Identification of a crystal with a specified electron affinity among films with (100) faces that contain nitrogen

The electron affinity of 8 films with (100) faces that contain nitrogen is computed candidate by candidate at the PBE+D3(BJ) level in CP2K 2026.2 until a value of 4.49 eV within 0.10 eV is obtained. The crystal structures had been relaxed beforehand with PBE. Below, the candidates are given with the band gap known from earlier calculations.

```
candidate        crystal structure                    film  band gap (eV)
Cs2C2SN2O(100)                   –   8 Å, O at the surface          4.145
Cs2TeC2SN2(100)                  –  8 Å, Te at the surface          3.575
Al2GaAsN2(100)                P2_1                  15.5 Å          1.638
Al5P4N(100)                   Imm2                   5.6 Å          0.446
CsCSN(100)                       –   8 Å, S at the surface          4.026
ZnSnN2(100)                 Pca2_1                   8.9 Å          0.170
Cs2SeC2SN2(100)                  –  8 Å, Se at the surface          3.804
GaInN2(100)                 Pmn2_1                  10.2 Å          0.771
```

The choice of candidates is guided by earlier results for films with (100) faces that contain nitrogen, in which those with a larger band gap mostly show a smaller electron affinity. Calculation of the first candidate, ZnSnN2(100), gives 4.90 eV. A larger band gap is sought next because the value is too high, and Al5P4N(100), with a band gap of 0.446 eV, gives 4.89 eV. The result lies above the target, and the next candidate is therefore GaInN2(100), whose band gap is larger at 0.771 eV. A value of 4.73 eV is obtained. A straight line through the last two results places the target at a band gap of about 1.259 eV. Of the remaining candidates, Al2GaAsN2(100) (1.638 eV) lies closest and gives 3.74 eV. The wanted crystal could not be located among the candidates examined. It is inferred from the results and the governing rule that its band gap lies between 0.771 eV and 1.638 eV, a range in which no untried candidate is found. Across the four runs performed, the closest value, 4.73 eV, was computed for GaInN2(100).